We want the share of Ga replaced by Al at which GaInCu2O4 (P-3m1) has a density of 6.11 g/cm³, within 0.02 g/cm³. To find it, runs are made with PBE in Quantum ESPRESSO 7.5. Runs are possible at 0, 33.3, 66.7 and 100 % and at no other settings.

We begin at 66.7 %, which gives 5.83 g/cm³. That is too low, and one run does not show which way to go, so a second run is made at 0 %. It gives 6.11 g/cm³. That is close enough to the target to count, and the search ends here.